The goal is a volume per atom of 12.2 Å³, to within 0.9 Å³, among 11 crystals that contain magnesium. Candidates are calculated one after another with PBE in GPAW 26.7.0. The mean atomic mass of each candidate is already known:

| candidate | structure | mean atomic mass (u) |
|---|---|---|
| Rb3NaMg4F12 | Im-3m | 30.23 |
| MgSnO3 | R-3 | 38.20 |
| Mg2ZnCdO4 | P3m1 | 36.30 |
| LiMg2 | P6_3/mmc | 18.52 |
| CaMg4Ta | P-6m2 | 53.04 |
| SrMg | CsCl type | 55.96 |
| MgZn3Cd2O6 | C2 | 45.10 |
| Mg2GaPt | F-43m | 78.35 |
| Mg2CuAg | P4/mmm | 55.01 |
| Lu2MgSe4 | spinel | 98.59 |
| Ca6MgAu | C2/m | 57.72 |

The mean atomic mass serves as a guide here, since earlier results for crystals that contain magnesium show that a higher mean atomic mass mostly comes with a larger volume per atom. First run: MgZn3Cd2O6, giving 13.6 Å³. The value exceeds the target, so the next candidate has a lower mean atomic mass. MgSnO3, at 38.20 u, gives 11.7 Å³. It meets the target 12.2 Å³, and the search ends with this crystal.